A crystal is sought among 12 films that contain strontium whose electron affinity lies within 0.100 eV of 1.703 eV. The candidates are calculated in turn with PBE, run in VASP. All calculations used structures previously relaxed with PBEsol.

The band gap of each candidate is known from earlier calculations and is listed below.

```
candidate        crystal structure                    film  band gap (eV)
SrSiN2(010)                 P2_1/c                  10.9 Å            2.1
SrZnTe2(110)                     –  9 Å, Zn at the surface            0.2
SrAl2Si2(11-20)              P-3m1                   4.2 Å            0.7
BaSrHf2O6(100)               I-42m                   8.7 Å            3.5
BaSrBiCl(110)               P4/mmm                  13.2 Å            0.3
Sr2PH(11-20)                  P3m1                   6.6 Å            1.1
Sr2ZnWO6(010)               P2_1/c                  11.2 Å            2.2
SrPbTe2(110)                     –  9 Å, Pb at the surface            0.8
SrMg2Bi2(11-20)              P-3m1                   9.6 Å            0.7
Sr2Si(010)                    Pnma                  10.2 Å            0.2
BaSrF4(110)                      –  8 Å, Ba at the surface            5.3
Sr2ZrTiO6(100)                I4/m                  11.2 Å            3.0
```

For films that contain strontium, earlier results suggest that a larger band gap usually comes with a smaller electron affinity, so the choice follows that trend.

The search begins with Sr2ZnWO6(010), and the result is 3.805 eV. The value is too high. Moving to a larger band gap, we calculate BaSrHf2O6(100), whose band gap is 3.5 eV, and obtain 2.236 eV. A candidate with a larger band gap should bring the value down. The next one is BaSrF4(110), whose band gap is 5.3 eV, and it gives 0.768 eV. Taken together, the results so far and the rule that guided the search place the wanted crystal at a band gap between 3.5 eV and 5.3 eV. None of the untried candidates falls in that range, so the search ends without a match. The closest result was that of BaSrHf2O6(100), at 2.236 eV.